The aim is to find, among 10 crystals that contain gallium, one with a shear modulus of 9 GPa (tolerance 1 GPa). Candidates are calculated one by one using rVV10 in the unnamed code. Previous calculations supply the mean nearest-neighbour distance of each candidate, shown in the table that follows.

| candidate | mean nearest-neighbour distance (Å) |
|---|---|
| ZnAlGaSiAs4 (I-4) | 2.439 |
| Ga2CoS4 (P-3m1) | 2.312 |
| Ga4TeSe2S (Cm) | 2.489 |
| Ga2Se5 (C2/m) | 2.475 |
| GaAlP2 (P-4m2) | 2.388 |
| GaInSe2 (P6_3mc) | 2.611 |
| Ga2TeSe2 (R-3m) | 2.654 |
| Ga2SeS (Cm) | 2.410 |
| MgGa2Se4 (R-3m) | 2.460 |
| Ga3InS4 (P3m1) | 2.424 |

Earlier results for crystals that contain gallium show that those with a larger mean nearest-neighbour distance mostly have a lower shear modulus, and this guided the choice of candidates.

The first candidate is Ga4TeSe2S, with a shear modulus of 17 GPa. The value is above the target, so GaInSe2 is chosen for its larger mean nearest-neighbour distance of 2.611 Å. Its result is 15 GPa. To bring the value down, a candidate with a larger mean nearest-neighbour distance is needed. Ga2TeSe2, whose mean nearest-neighbour distance is 2.654 Å, gives 10 GPa. That matches 9 GPa closely enough, so the search stops after three runs.